Target: a band gap of 0.485 eV ± 0.003 eV for Sc3Al2InN6 (P4mm), by adjusting the biaxial strain in the (001) plane. Calculations: PBE, the unnamed code. Settings available for runs: -0.8, 0, +0.8 and +1.6 %. Intermediate values are not covered.

The first run, at 0 %, gives 0.449 eV.

This falls short of the target. A run at -0.8 % is needed to see which way to go, and it yields 0.390 eV.

A straight line through the two latest runs hits the target near +0.49 %, so the next run is at +0.8 %. It gives 0.485 eV.

This meets the target of 0.485 eV within tolerance, and the search ends after three runs in total.